The question is which pressure brings the lattice parameter a of Li2Te (antifluorite) to 6.4568 Å, with a tolerance of 0.0050 Å. It is answered with r2SCAN calculations in GPAW 26.7.0. Results can be obtained for 0, 0.5, 1 and 1.5 GPa, and for no setting in between or beyond.

The initial run is at 0 GPa. It gives 6.5293 Å. The last result is too high. Given that pressure usually shortens the lattice parameters, the search moves to 1 GPa. This setting yields 6.4537 Å. This is within the tolerance, and the search ends here.